At which biaxial strain in the (001) plane does the density of Si2Ge3SnN8 (Pm) come to 4.748 g/cm³ within 0.005 g/cm³? This was determined from a series of PBE+D3(BJ) calculations performed with CP2K 2026.2. Runs are available at 0, +0.5, +1 and +1.5 % and at no other settings.

At 0 %, the calculated value is 4.849 g/cm³.

Because stretching a crystal usually lowers its density, a result that is too high points towards +0.5 %. The calculation at that setting gives 4.816 g/cm³.

The last two values, joined by a straight line, point to about +1.53 %. Since +1.5 % is the closest available setting, it was used next and gives 4.751 g/cm³.

The search therefore ends at +1.5 %, with 4.751 g/cm³, after three runs.